Which of 12 crystals that contain lithium has a volume per atom of 11.94 Å³ within 0.60 Å³? Candidates are calculated one after the other with PBE in VASP 6.6.1. The following table lists the candidates with their mean atomic masses, which are known beforehand.

<table>
<tr><th>candidate</th><th>structure</th><th>mean atomic mass (u)</th></tr>
<tr><td>LiSi3N2</td><td>P6/mmm</td><td>19.9</td></tr>
<tr><td>LiCl</td><td>P4_2/mbc</td><td>21.2</td></tr>
<tr><td>Li2C</td><td>I4/mmm</td><td>8.6</td></tr>
<tr><td>Li2AlO</td><td>P6/mmm</td><td>14.2</td></tr>
<tr><td>LiAl2O3</td><td>R32</td><td>18.2</td></tr>
<tr><td>LiTaS3</td><td>cubic perovskite</td><td>56.8</td></tr>
<tr><td>Li2SiN3</td><td>P6/mmm</td><td>14.0</td></tr>
<tr><td>Na2Li2ZrP2</td><td>I4/mmm</td><td>30.4</td></tr>
<tr><td>LiCl</td><td>Immm</td><td>21.2</td></tr>
<tr><td>Li2Ru</td><td>CdI2 type</td><td>38.3</td></tr>
<tr><td>Li3H8</td><td>P-3m1</td><td>2.6</td></tr>
<tr><td>Li6NbBe2</td><td>Fm-3m</td><td>17.0</td></tr>
</table>

The selection uses a trend from earlier results for crystals that contain lithium: where the mean atomic mass is higher, the volume per atom is mostly larger.

For Li2C, the first candidate, the calculated volume per atom is 8.86 Å³. Too low. Moving to a higher mean atomic mass, the next run is Li2AlO (mean atomic mass 14.2 u), with a result of 11.71 Å³. The result matches the target, which identifies this crystal as the one sought and ends the search.